Ge4Se3S (Pm): finding the pressure that gives a chosen band gap

At what pressure does the band gap of Ge4Se3S (Pm) reach 0.326 eV, within 0.020 eV? Calculations with rev-vdW-DF2 in VASP answer this question. Calculations can be run only at the settings 0, 1, 2, 3 and 4 GPa.

Starting at 0 GPa, we obtain 0.761 eV.

The opening run sat at one end of the range of settings. Its value is too high. This leaves only the settings on one side. The search continues with 1 GPa, which yields 0.635 eV.

A straight line through the last two runs reaches the target at about 3.5 GPa. The nearest available setting is 3 GPa, and it gives 0.424 eV.

The last two runs define a straight line. It meets the target at roughly 3.9 GPa, so the next run is at 4 GPa. The value is 0.334 eV.

The tolerance is satisfied. The search therefore ends.